### Selecting from crystals that contain hafnium by density

The question is which of 12 crystals that contain hafnium has a density of 6.74 g/cm³. A tolerance of 0.20 g/cm³ is allowed. Each candidate is calculated one at a time with PBEsol in VASP.

The mean atomic mass is known for all candidates. The table gives it.

| candidate | structure | mean atomic mass (u) |
|---|---|---|
| ZrHf4Ta5Si6 | P3 | 117 |
| Hf3BN2 | Immm | 96 |
| Hf2TiN3 | R32 | 74 |
| ZrHfInTlO6 | Cm | 68 |
| KLaHfTiO6 | Pm | 50 |
| Zr2HfMoC2N2 | Pm | 64 |
| Hf2NbVN4 | Pmm2 | 70 |
| HfCoNiSi2 | Cccm | 70 |
| HfTaVSi6 | P2 | 64 |
| Ca3Hf3Cd2C2 | P-4m2 | 90 |
| HfNbSiGe | Pmm2 | 93 |
| ZrHfNb2O8 | P2 | 49 |

The choice rests on earlier results for crystals that contain hafnium. There, a higher mean atomic mass mostly comes with a higher density.

The first candidate is Ca3Hf3Cd2C2. Its density comes out as 7.28 g/cm³.

This is too high. So a crystal with a lower mean atomic mass comes next. That is Hf2TiN3, with a mean atomic mass of 74 u. It gives 11.23 g/cm³.

The value for Hf2TiN3 moved further from the target. The tendency with mean atomic mass does not hold here. The search proceeds. Since the target has been exceeded, ZrHfNb2O8 is chosen for its lower mean atomic mass of 49 u, and it gives 6.74 g/cm³.

This crystal fits. The search is complete after three runs.